Finding the biaxial strain in the (0001) plane that gives CoRh7Ru6 (P3m1) a target volume per atom

You vary the biaxial strain in the (0001) plane for CoRh7Ru6 (P3m1) until its volume per atom comes to 14.118 Å³ within 0.040 Å³. The calculations run in VASP 6.6.1 with PBE. Only the settings -2, -1, 0, +1 and +2 % are available for runs.

At 0 %, the first calculation yields 13.734 Å³. The current value is too low. From physics we know that stretching a crystal usually gives it more volume, so +2 % is the sensible next choice. It yields 14.108 Å³. This lies within the tolerance, so the search stops.